### La2TiPbO6 (R-3): search over pressure for a target minimum direct gap

Task: find the pressure at which the minimum direct gap of La2TiPbO6 (R-3) reached 2.14 eV, within 0.01 eV. Calculations were run with WC in FLEUR. The calculations started from structures already relaxed with PBE. We could run the calculations at 0, 1.5, 3 and 4.5 GPa, and at no other settings.

The series began at 0 GPa, with a result of 2.19 eV. The result of the first run, made at an end of the range of settings, was too high. That left only the settings on one side. 3 GPa was tried next and gave 2.10 eV.

Fitting a straight line to the last two runs gave about 1.7 GPa. The closest setting on hand, 1.5 GPa, was run next and gave 2.14 eV. This result was close enough to the target of 2.14 eV, within the tolerance, and the search was finished.

All runs described above are listed below in the order they were made.

```
pressure (GPa)  minimum direct gap (eV)
0                                  2.19
3                                  2.10
1.5                                2.14
```